The aim is to find the pressure at which CuAgSn (I4mm) reaches a Fermi velocity of 10.912 ×10⁵ m/s, to within 0.030 ×10⁵ m/s. We use PBEsol calculations, run in FLEUR MaX-R8.1. For the structures, we relied on a prior relaxation with r2SCAN. Calculations are only available at the following settings: 0, 4, 8 and 16 GPa.

The first run, at 8 GPa, gives 10.746 ×10⁵ m/s. That is too low, and one run does not tell us which way to go, so we try a second run at 0 GPa. It gives 10.406 ×10⁵ m/s. We moved away from the target with that step, so we turn around and try 16 GPa. The result there is 10.931 ×10⁵ m/s. With that, the result is within the tolerance and the search is done. For reference, interpolation between the runs gives about 15.18 GPa for exactly 10.912 ×10⁵ m/s.

Below is the full list of runs described so far, in the order in which they were made.

```
pressure (GPa)  mean Fermi velocity (×10⁵ m/s)
8                                       10.746
0                                       10.406
16                                      10.931
```